W3MoS8 (P-6m2): tuning the volume per atom through the biaxial strain in the (0001) plane

The task is to find the biaxial strain in the (0001) plane that brings the volume per atom of W3MoS8 (P-6m2) to 16.961 Å³, within 0.030 Å³. Each run is a calculation with PBE+D3(BJ) in the unnamed plane-wave code. Only the settings -2.25, -1.5, -0.75 and 0 % can be computed. Values between them are not available.

At 0 %, the starting point, the value is 17.403 Å³. The current value is too high. We recall that stretching a crystal usually gives it more volume. This points to -1.5 % as the next setting, and the calculation gives 16.969 Å³. This is within the tolerance. No further run is needed.